Which of 12 crystals of three elements has a band gap of 1.544 eV, within 0.200 eV? The band gap is calculated with HSE03 in the unnamed code, one candidate at a time. The crystal structures were relaxed with r2SCAN beforehand.

The table lists the known mean atomic mass of every candidate.

| candidate | mean atomic mass (u) |
|---|---|
| Ag2BiO3 (Pnn2) | 79 |
| Mg4Cd3O7 (C2/m) | 39 |
| CaZnO2 (R3m) | 34 |
| ZrHfPd6 (P4/mmm) | 114 |
| HfSnO3 (cubic perovskite) | 69 |
| Sc4InN5 (I4/mmm) | 36 |
| ZrTi3O8 (P2) | 30 |
| HfTiTe4 (P-4m2) | 123 |
| CsSN (Amm2) | 60 |
| Li2HN (R3m) | 7 |
| NaMgP (P6_3mc) | 26 |
| CuAuSn (I4/mmm) | 126 |

The search is guided by a trend seen in earlier results for crystals of three elements: where the mean atomic mass is higher, the band gap is mostly smaller.

The search starts with CuAuSn, which gives 0.000 eV. This is too low, so the next candidate has a lower mean atomic mass: HfSnO3, at 69 u. It gives 2.487 eV. By a linear estimate, the target lies at a mean atomic mass of about 91 u. The next candidate is Ag2BiO3, nearest at 79 u, with a result of 1.438 eV. This crystal meets the target of 1.544 eV within the tolerance and is the one that was looked for.